**Finding the share of Se replaced by S that gives SiGeSn2Se8 (single layer) its wanted band gap**

At which share of Se replaced by S does the band gap of SiGeSn2Se8 (single layer) reach 0.587 eV, within 0.030 eV? Calculations with PBE in VASP answer this. The available runs use 0, 25, 50, 75 and 100 %, and nothing lies in between.

A first run at 0 % returns 0.170 eV. The search starts at the end of the available range, but the value there is too low. As a result, every remaining candidate lies on one side, and 50 % comes next. It yields 0.462 eV.

From a straight line through the last two points, the target lies at about 71 %. The nearest setting, 75 %, gives 0.577 eV. This meets the target of 0.587 eV within the tolerance, after three runs in total.